## Pressure and the lattice parameter a of NbMoN2 (P-6m2)

For NbMoN2 (P-6m2), which pressure gives a lattice parameter a of 2.8376 Å within 0.0030 Å? Calculations with PBEsol in VASP decide. The admissible settings are 0, 5, 10, 15 and 20 GPa, and no others.

At 0 GPa, the first run gives 2.8951 Å. The value is too high. Given that pressure usually shortens the lattice parameters, the appropriate next setting is 10 GPa. The run with 10 GPa gives 2.8652 Å. A straight line through the last two runs reaches the target at about 19.2 GPa. The nearest available setting is 20 GPa, which gives 2.8385 Å. That meets the target of 2.8376 Å within the tolerance, so no further run is needed.

The runs, in order of execution:

```
pressure (GPa)	a (Å)
0	2.8951
10	2.8652
20	2.8385
```